## Setting the mean nearest-neighbour distance of GeO2 (rutile) by varying the shear strain between [110] and [001]

The mean nearest-neighbour distance of GeO2 (rutile) depends on the shear strain between [110] and [001]. Runs with PBEsol in the unnamed plane-wave code are used to find where it comes to 1.873 Å, within 0.001 Å. Runs can only be done at 0, +1.12, +2.25 and +3.38 %. Nothing in between is available.

The first run, at 0 %, gives 1.884 Å. With the first run at an extreme setting giving too high a value, there was only one way to go, and +2.25 % was run next, giving 1.877 Å. Joining the last two results by a straight line gives about +3.5 % for the target. At +3.38 %, the nearest setting, the result is 1.873 Å. This lies within the tolerance, and the search ends.